### Searching crystals that contain gallium for a chosen band gap

Among 13 crystals that contain gallium, we look for a band gap of 0.82 eV, within 0.06 eV. Calculations with AM05 in SIESTA handle one candidate at a time. The geometries used here were relaxed in advance with PBEsol. The following table lists the known mean atomic mass of each candidate:

```
candidate,structure,mean atomic mass (u)
Al3Ga3As2P4,Cm,46.99
AlGa3Sb4,Pm,90.40
GaAlSb2,P3m1,85.06
TaMnGa2,Cmmm,93.83
GaInSbAs,P3m1,95.31
Al2GaIn2As5,R3m,72.79
BaAlGaCl2O3,P-62c,44.12
AlGa2In3N6,P31m,49.58
Ga2InSb2N,P3m1,85.30
Al2Ga3InAs6,P31m,68.96
AlGa3In2N6,P3m1,45.82
AlGaAsN,Pmm2,46.41
Ga2InSb2As,P3m1,95.45
```

For crystals that contain gallium, the mean atomic mass and the band gap tend to move in opposite directions. Earlier results show that a higher mean atomic mass mostly means a smaller band gap. The search follows that hint.

The first candidate is Ga2InSb2N. Its band gap comes out at 0.00 eV. This is below the target. A candidate with a lower mean atomic mass should help, and Al2Ga3InAs6 has one, at 68.96 u. Its result is 0.57 eV. The result is too low. The next pick is AlGa2In3N6, with a lower mean atomic mass of 49.58 u. It returns 0.67 eV. The result falls short. We turn to a crystal with a lower mean atomic mass: AlGa3In2N6, at 45.82 u. Its result is 0.80 eV. That makes this crystal the answer. It took four runs to find it.